At which biaxial strain in the (010) plane does the mean nearest-neighbour distance of Ta2PN2Cl (Pc) come to 2.219 Å, within 0.001 Å? I tried to answer this with PET-MAD-S 1.6 calculations in UPET 0.3.1. The settings available to me were limited to -2, -1, 0, +1 and +2 %.

I began with 0 %, which gives 2.222 Å.

So far the value was too high. It is well established that stretching a crystal usually moves its atoms apart, so the next setting to try was -2 %, and it gave 2.215 Å.

A straight line through the last two runs reaches the target at about -0.9 %. The nearest setting available is -1 %, and it gives 2.219 Å.

This is within the tolerance, so the search is over.